In this example we wanted to know at which strain along [0001] under uniaxial stress the uniaxial stress of ZrHfNi2Sn2 (R3m) reached 1.776 GPa, within 0.300 GPa. We answered this with PET-MAD-S 1.6+D3(BJ) calculations in UPET. We restricted ourselves to -2, -1, +1 and +2 %, because no calculations could be carried out at any other setting.

At -2 %, the first calculation gave -3.603 GPa. We were too low at this stage. Since more stretching needs more tensile stress, we moved to +1 %, on the side that should correct this. That run gave 1.650 GPa. This met the target of 1.776 GPa within the tolerance, so we stopped.